Below, the share of S replaced by Se is varied for Cr3Ag2TeS6 (P-62m) until its volume per atom lies within 0.100 Å³ of 19.320 Å³. The calculations were done in MACE with MACE-MPA-0. Calculations are available only at the following settings: 0, 16.7, 66.7 and 83.3 %.

A first calculation at 0 % yields 17.625 Å³.
With the first run at the edge of the range and its value too low, there is just one direction left. We continue with 16.7 % and obtain 18.013 Å³.
The last two runs, joined by a straight line, point to about 73 %. The nearest available setting is 66.7 %. It gives 19.326 Å³.
With this result the target of 19.320 Å³ is met, and the search ends.